### The work function of films with (110) faces that contain germanium: looking for a match

Which of 10 films with (110) faces that contain germanium has a work function of 3.971 eV, within 0.040 eV? The work function is calculated with PBEsol in GPAW 26.7.0, one candidate at a time.

Each candidate's mean nearest-neighbour distance is known from earlier work of this kind and is shown in the following table.

```
candidate,crystal structure,film,mean nearest-neighbour distance (Å)
BaGe5(110),Imma,6.3 Å,2.68
Mn3Ge(110),Fm-3m,8.0 Å,2.42
Li2CdGe(110),Heusler,9.0 Å,2.79
Al2Pt3Ge(110),–,"13 Å, Ge at the surface",2.60
MoSiGe(110),I4mm,6.9 Å,2.57
Ni2SiGe(110),Pmm2,9.0 Å,2.32
TiVGe4(110),F222,4.2 Å,2.56
VWGe4(110),C2/m,12.2 Å,2.62
Ru2SiGe(110),P4/mmm,4.2 Å,2.48
RuGe(110),CsCl type,12.7 Å,2.55
```

Earlier results for films with (110) faces that contain germanium show that those with a larger mean nearest-neighbour distance mostly have a smaller work function, and this guides the choice among the candidates.

Beginning with RuGe(110), the work function is found to be 4.945 eV. Too high, then. Moving to a larger mean nearest-neighbour distance leads to Li2CdGe(110) (2.79 Å), for which the calculation returns 3.454 eV. The target should lie near a mean nearest-neighbour distance of 2.71 Å, by a straight line through the last two results. BaGe5(110) has 2.68 Å, the nearest value left. The calculation gives 3.972 eV. This is the crystal the search was meant to find, and it took three runs to reach it.